## Finding the right biaxial strain in its plane for a chosen mean nearest-neighbour distance in Ga2SeS (single layer)

For Ga2SeS (single layer), the aim is a mean nearest-neighbour distance of 2.4524 Å, within 0.0020 Å. The question is what biaxial strain in its plane gets there, and PBE calculations in GPAW answer it. Runs are possible at 0, +1, +2 and +4 %, and at no other settings.

A first calculation is made at 0 %. It returns 2.4368 Å.

The result so far is too low, and physics points the way: stretching a crystal usually moves its atoms apart. Moving accordingly to +2 % gives 2.4537 Å.

With that, the target of 2.4524 Å is met within the tolerance after two runs.